Search over biaxial strain in the (001) plane for HfTiO4 (P2_1). Target band gap: 2.58 eV ± 0.01 eV. Method PBEsol, program Quantum ESPRESSO. Runs are possible only at -1.6, -0.8, 0, +0.8 and +1.6 %.

Starting at 0 %: 2.54 eV. Result too low, direction unknown. At -1.6 %: 2.62 eV. Drawing a line through the last two results gives about -0.80 %. At -0.8 % the result is 2.58 eV. The target is met within tolerance after three runs. No further runs.